# Finding a target band gap among crystals that contain germanium

The goal is to find, among 13 crystals that contain germanium, one with a band gap of 2.88 eV ± 0.10 eV. Each candidate is calculated with PBE in ABINIT 10.8.3. Before these calculations, all structures had been relaxed with PBEsol.

The candidates and their known mean atomic masses are listed here.

| candidate | structure | mean atomic mass (u) |
|---|---|---|
| Si4Ge3C | P-43m | 42.78 |
| Co2Pt2SiGe | P3m1 | 101.46 |
| Pd2Ge | P-62m | 95.16 |
| HfGe5N8 | R-3m | 46.69 |
| GeO2 | P6_3/mmc | 34.88 |
| TiTaSi2Ge2 | F222 | 71.71 |
| ZnGeO2 | Pmc2_1 | 42.50 |
| Si2Ge3SnN8 | Pm | 36.06 |
| SiGeO4 | C2/c | 27.45 |
| GeO2 | P3_121 | 34.88 |
| SiGe5N8 | R-3m | 35.95 |
| WMoSi3Ge | Pm | 72.78 |
| NbW2MoSi6Ge2 | Pm | 72.53 |

Earlier results for crystals that contain germanium show that those with a higher mean atomic mass mostly have a smaller band gap. This guides the choice of the next candidate.

The search begins with Pd2Ge, whose band gap is 0.00 eV. That is too low, so a crystal with a lower mean atomic mass comes next: HfGe5N8, with a mean atomic mass of 46.69 u. It gives 0.94 eV. Too low. The next candidate, SiGeO4, has a lower mean atomic mass of 27.45 u and gives 4.18 eV. Above the target, so the search turns to a higher mean atomic mass. Si4Ge3C, at 42.78 u, yields 0.00 eV. The result is below the target. We move to a lower mean atomic mass and try GeO2 (P6_3/mmc) (34.88 u), which gives 2.90 eV. This crystal matches the target of 2.88 eV, and the search ends after five runs.